# Searching crystals of three elements for a target elastic constant C33

Which of 10 crystals of three elements has an elastic constant C33 of 53.53 GPa, within 10.00 GPa? We answer this by calculating one candidate at a time with LDA in SIESTA 5.4.2.

The table below lists the mean nearest-neighbour distance of each candidate, known from earlier calculations.

| candidate | mean nearest-neighbour distance (Å) |
|---|---|
| TaNbC2 (P4/mmm) | 2.207 |
| In2SeS (P-6m2) | 2.585 |
| BaNa2S2 (P-3m1) | 2.846 |
| LiInSe2 (P3m1) | 2.491 |
| Cd5Se4S (R3m) | 2.577 |
| CdAgN (P-6m2) | 2.115 |
| Zn2BiBr (R3m) | 2.639 |
| Pb3SeS2 (P-3m1) | 2.961 |
| MgAuP (P-62m) | 2.571 |
| NaAuSe (P6_3/mmc) | 2.762 |

Among crystals of three elements, a larger mean nearest-neighbour distance mostly goes with a lower elastic constant C33, as earlier results show. We use this to choose which candidate to calculate. For Cd5Se4S, the first candidate, the elastic constant C33 is 93.44 GPa. The value exceeds the target. A candidate with a larger mean nearest-neighbour distance is Zn2BiBr (2.639 Å), and its result is 42.30 GPa. A straight line through the two latest points gives a mean nearest-neighbour distance of about 2.625 Å. The nearest candidate left is In2SeS (2.585 Å), which gives 49.01 GPa. Hence this crystal is the one we set out to find, and the search ends.